The aim of this search is to find which of 11 sheets that contain gallium has an effective electron mass of 0.185 mₑ, within 0.006 mₑ. The effective electron mass is calculated with PBE+D3(BJ) in the unnamed plane-wave code for one candidate at a time. For each candidate, the minimum direct gap is already known from earlier calculations. These values are listed below.

```
candidate            form  minimum direct gap (eV)
GaInTe2          3 layers                    0.691
Ga2TeSe      single layer                    1.251
ZnGa2S4          2 layers                    1.248
GaSe         single layer                    2.151
GaIn3Se3S        2 layers                    1.203
Ga2SeS           4 layers                    1.331
GaInTeSe         3 layers                    0.731
GaS              4 layers                    1.849
Ga3TlGe4Te4  single layer                    0.424
GaTeCl       single layer                    2.444
GaInSe3      single layer                    0.491
```

Earlier results suggest a useful rule for sheets that contain gallium: where the minimum direct gap is larger, the effective electron mass is mostly larger as well. The search followed this rule in choosing candidates. Starting with Ga3TlGe4Te4, the calculated effective electron mass is 0.050 mₑ. With the result too low, GaIn3Se3S is chosen next for its larger minimum direct gap of 1.203 eV. It gives 0.164 mₑ. A linear estimate from the two most recent results places the target near a minimum direct gap of 1.347 eV. Among the crystals left, Ga2SeS, with 1.331 eV, is closest and yields 0.189 mₑ. Since this lies within the tolerance, the crystal in question is the one sought, and the search stops after three runs.